The strain along [001] under uniaxial stress at which the transverse strain of BaNaTiBiO6 (F-43m) attains 0.447 %, to within 0.040 %, is to be determined. For this purpose, calculations are carried out with PBE using GPAW 26.7.0. The settings open to calculation are restricted to -2, -1, +1 and +2 %.

The starting point is +2 %, for which -0.416 % is found.

The value obtained so far is too low. Since a crystal that is stretched in one direction usually shrinks across it, the next run is made at -1 %, which gives 0.219 %.

From a straight line through the two most recent results, the target is expected at about -2.1 %. At -2 %, the closest setting available, 0.444 % is obtained.

The deviation from the target of 0.447 % is within the tolerance, so the search stops here, after three runs in all.